At what biaxial strain in the (100) plane does the volume per atom of Au3Pd (C2/m) reach 17.573 Å³, within 0.020 Å³? Calculations with PBE in VASP answer this. Runs are possible only at 0, +0.8, +1.6 and +2.4 %.

A first calculation at 0 % gives 17.236 Å³. The value so far is too low. Since stretching a crystal usually gives it more volume, the next setting is +0.8 %. It gives 17.348 Å³. Assuming a straight line through the last two runs, the target falls at about +2.41 %. The nearest setting, +2.4 %, gives 17.586 Å³. The target is 17.573 Å³, and this result lies within the tolerance. We stop here.